The density of states near the Fermi level of crystals that contain vanadium: locating a match

Which of 13 crystals that contain vanadium has a density of states near the Fermi level of 0.269 states/eV per atom, within 0.030 states/eV per atom? We calculate the density of states near the Fermi level one candidate at a time with PBE in the unnamed code. Earlier calculations supply the mean nearest-neighbour distance for all candidates. We list them in the table below.

```
candidate,structure,mean nearest-neighbour distance (Å)
ScTa2V,Pmm2,2.82
TiVSi2Ge2,F222,2.56
Zr2V2WMo,C2/m,2.78
KLaV2O6,P4/mmm,2.07
HfNb2VC4,R3m,2.21
VWO5,I4mm,1.83
TaVMoC3,P3m1,2.16
Nb2VSn,Ama2,2.65
ScNb2VB4,Amm2,2.10
VSi3C4,P3m1,1.90
V3Zn3Ga2N2,P-4m2,2.18
NbVN2,P6_3/mmc,2.12
V2CrWN2,P4mm,2.02
```

To choose candidates, we use a trend from earlier results: among crystals that contain vanadium, a larger mean nearest-neighbour distance mostly comes with a higher density of states near the Fermi level.

ScNb2VB4 comes first. Its density of states near the Fermi level is 0.472 states/eV per atom. Too high, so we turn to a smaller mean nearest-neighbour distance and pick VSi3C4 (1.90 Å). The result is 0.255 states/eV per atom. With this the target 0.269 states/eV per atom is reached, and this crystal is our answer. The search uses two runs.